Among 9 crystals of the CdI2 type, we look for a degree of spin polarisation near the Fermi level of 100.06 %, within 4.00 %, by computing one candidate at a time with rVV10 in the unnamed code.

We list the volume per atom of all candidates, taken from earlier calculations, in the table below.

```
candidate  volume per atom (Å³)
Al2Co                    13.668
FeI2                     31.513
CoI2                     30.637
VTe2                     26.584
FeBr2                    25.031
VSe2                     20.800
VS2                      17.667
CrS2                     17.690
TiCl2                    19.907
```

Earlier results for crystals of the CdI2 type show that those with a larger volume per atom mostly have a higher degree of spin polarisation near the Fermi level, and this guides the choice of candidates.

The search begins with Al2Co, which yields 6.69 %. To bring the value up, we move to VTe2, which has a larger volume per atom (26.584 Å³). Its result is 74.26 %. A larger volume per atom should raise the result, so we calculate CoI2, with 30.637 Å³, and find 14.09 %. The result for CoI2 moves away from the target, against the rule of thumb, so the volume per atom is not all that counts. We continue the search. A larger volume per atom should raise the result, so we calculate FeI2, with 31.513 Å³, and find 98.00 %. The crystal thus meets the target of 100.06 %, and no further candidate is needed.